This section follows a search for the pressure that gives NiAuSe2 (Amm2) a lattice parameter c of 7.63 Å, within 0.01 Å, the lattice parameter c being calculated with PBEsol in VASP. Runs are possible at no settings other than 0, 1.5, 3, 4.5 and 6 GPa, so the question can be answered only to within the spacing of this set.

At 0 GPa, the starting point, the result is 7.42 Å.
The search began at an end of the available settings, where the result proved too low. With every remaining option on the opposite side, the natural next step was 1.5 GPa, and it produced 7.46 Å.
Since the last step moved towards the target without reaching it, the setting is carried on to 3 GPa, which yields 7.50 Å.
Moving on in the same direction, as the last step did not go far enough, we reach 4.5 GPa, where the calculation gives 7.57 Å.
Taking the last two results as lying on a straight line gives an estimate of about 5.8 GPa for the target. The closest setting available is 6 GPa, where the calculation gives 7.63 Å.
This lies within the tolerance, and the search ends here.